The aim is to find the biaxial strain in the (001) plane at which Si2GeN4 (Imma) has a density of 4.90 g/cm³, within 0.01 g/cm³. The density is calculated with PBE in VASP. The available settings are limited to -2.4, -1.6, -0.8 and 0 %.

The first run, at 0 %, gives 4.86 g/cm³. Given that stretching a crystal usually lowers its density and that the present value is too low, the next run uses -1.6 %. Its result is 4.96 g/cm³. A linear estimate from the last two runs places the target near -0.64 %. The closest setting that can be run is -0.8 %, and it gives 4.91 g/cm³. With this result inside the tolerance, the search is complete after three runs.